We search for the share of Cd replaced by Hg that brings the lattice parameter c of LaCd (CsCl type) to 6.655 Å ± 0.003 Å, using PBEsol in Quantum ESPRESSO. No settings other than 0, 33.3, 66.7 and 100 % can be run.

We start at 0 % and obtain 6.689 Å. Since the first run, at the extreme setting, came out too high, the search can only move in one direction. 66.7 % comes next and gives 6.655 Å. This meets the target within the tolerance, which ends the search.